Our task is to find, among 15 crystals of space group R3m, a crystal with a mean nearest-neighbour distance of 2.04 Å, within 0.03 Å. Each candidate is calculated in turn with RPBE+D3, using VASP.

The mean atomic mass of each candidate is known beforehand and is listed below.

| candidate | mean atomic mass (u) |
|---|---|
| BiSbTe2Se | 132.98 |
| Ga2TeSe | 86.50 |
| Al2TeSe | 65.13 |
| InAlSb2 | 96.33 |
| InAuSb2 | 138.83 |
| InBSb2 | 92.29 |
| GaAlSb2 | 85.06 |
| In2O3 | 55.53 |
| AlInSbP | 73.63 |
| In2TeSe | 109.05 |
| GaAlP2 | 39.66 |
| Si2GeC | 35.20 |
| GaAlAs2 | 61.64 |
| BiSbTeSe2 | 123.26 |
| GaInSb2 | 107.02 |

Since earlier results for crystals of space group R3m mostly pair a higher mean atomic mass with a larger mean nearest-neighbour distance, we can use the mean atomic mass to steer the search among these candidates.

The search opens with Ga2TeSe, whose calculated mean nearest-neighbour distance is 2.53 Å. As the last result is too high, we pick Si2GeC, whose mean atomic mass of 35.20 u is lower, and find 2.05 Å. This crystal thus meets the target of 2.04 Å within the tolerance, and the search is complete after two runs.